We determine the pressure at which the density of ZnGa4HgS8 (C2) reaches 4.527 g/cm³ to within 0.030 g/cm³, using PBE calculations performed with VASP. In the present work, only the settings 0, 1.5, 3 and 6 GPa were accessible to calculation.

We begin at 0 GPa, which gives 4.262 g/cm³. The current value is too low. As pressure raises the density, the appropriate next setting is 3 GPa, for which the calculation returned 4.543 g/cm³. The result agrees with the target of 4.527 g/cm³ within the tolerance, which concludes the search. An interpolation between the calculated points places exactly 4.527 g/cm³ at about 2.83 GPa.